At which biaxial strain in the (001) plane would the density of Mg3Hg3Se5S (Cm) come to 5.385 g/cm³, within 0.005 g/cm³? We answered this with PET-OMat-S runs in UPET 0.3.1. The search was limited to the settings for which runs were possible, namely 0, +0.5, +1 and +1.5 %.

The first run, at 0 %, gave 5.418 g/cm³. The result so far was too high. It is known that stretching a crystal usually lowers its density, so +1 % was chosen next and gave 5.355 g/cm³. A linear estimate from the last two runs put the target near +0.52 %, so we ran at +0.5 %, the closest setting available. It gave 5.386 g/cm³. That result lay close enough to the target of 5.385 g/cm³, so no further runs were made.

The runs are listed below in the order in which they were done.

\begin{tabular}{lr}
\hline
strain (\%) & density (g/cm³) \\
\hline
0 & 5.418 \\
1 & 5.355 \\
0.5 & 5.386 \\
\hline
\end{tabular}